### Searching crystals that contain cadmium for a given minimum direct gap

A minimum direct gap of 1.0 eV, to within 0.1 eV, is wanted from among 12 crystals that contain cadmium. The minimum direct gap is worked out in the unnamed code with PBEsol, one crystal at a time.

Earlier calculations give the formation energy of each candidate, as listed below.

```
candidate           formation energy (eV/atom)
ZnCdSi2O6 (R3)                           -2.16
Zn5Cd2Te6S (R3m)                         -0.40
ZrCdN2 (P3m1)                            -0.82
Cd6Se5S (P3m1)                           -0.58
Zn3CdSe2S2 (R3m)                         -0.69
Mg2Zn2CdTe5 (Imm2)                       -0.55
Zn3CdSe4 (Pmm2)                          -0.63
Na6CdCl8 (Fm-3m)                         -1.72
Cs4CdAsP (R3m)                           -0.38
Sr2CdSe2F2 (P-4m2)                       -2.44
ZnCd2Te3 (Imm2)                          -0.38
Ga2CdS4 (I-4)                            -0.71
```

In earlier results for crystals that contain cadmium, the minimum direct gap was mostly smaller where the formation energy was higher. This rule, limited to crystals that contain cadmium, informs the selection.

The first candidate is Mg2Zn2CdTe5, with a minimum direct gap of 1.4 eV. Too high. The next candidate should have a higher formation energy, so Cs4CdAsP (-0.38 eV/atom) is tried. It gives 1.0 eV. The crystal matches the target of 1.0 eV, so no further crystals need checking.